### The strain along [100] under uniaxial stress required for a chosen density in Ti2SiGe (P2/m)

We want the strain along [100] under uniaxial stress at which Ti2SiGe (P2/m) has a density of 5.388 g/cm³, to within 0.005 g/cm³. The runs use PET-OMat-S in UPET. The available settings are -3.6, -2.4, -1.2 and 0 %. There are no runs at any other setting.

The first calculation, at −2.4 %, yields 5.348 g/cm³. Current value: too low. The physics says that stretching a crystal usually lowers its density, so the next setting is −3.6 %, and it yields 5.386 g/cm³. That meets the target of 5.388 g/cm³ within the tolerance, which ends the search.